We search for the share of Si replaced by Sn that brings the maximum zone-centre vibration frequency of SiC (zinc blende) to 800 cm⁻¹, within 6 cm⁻¹, using PBEsol calculations in GPAW 26.7.0. Runs can be made at 0, 25, 50, 75 and 100 % and at no other settings.

The first run, at 50 %, gives 714 cm⁻¹. Since the value is too low and one point gives no direction, 25 % is tried next, giving 783 cm⁻¹. The change went the right way but fell short, so the next run is at 0 %, giving 812 cm⁻¹. Settings 0 % and 25 % are neighbours, and their results lie on either side of the target, 800 cm⁻¹. Neither is within tolerance, so no setting qualifies. The closest result is 812 cm⁻¹, for 0 %, and a straight line between the two reaches the target at about 10 %.